Progress on finding a wanted minimum direct gap among crystals that contain lutetium

Among 9 crystals that contain lutetium, we look for a minimum direct gap of 1.52 eV within 0.20 eV, running HSE06 calculations in VASP for one candidate at a time. All structures have already been relaxed with PBEsol, and we use them as they are. Below, we list the mean atomic mass of each candidate, available before the search.

```
candidate,structure,mean atomic mass (u)
LaLuTa2O8,P2,67
LuNiSb,half-Heusler,118
LuAl2BiO6,P4/mmm,53
LuPdSb,half-Heusler,134
LuCuAsI,P3m1,110
Lu2Zr2O7,Fd-3m,59
LiLu4InS8,F-43m,77
Lu2TaNbO8,P2,63
LuPtSb,half-Heusler,164
```

For crystals that contain lutetium, earlier results show that the minimum direct gap mostly falls as the mean atomic mass rises, with a higher mean atomic mass giving a smaller minimum direct gap. This steers the search.

1. The first candidate is LuPtSb, and its minimum direct gap comes out at 0.61 eV.
2. The last value lies below the target, so the next candidate needs a lower mean atomic mass. We choose LuPdSb (134 u), which gives 1.37 eV.

With this result the crystal matches 1.52 eV, and the search stops after two runs.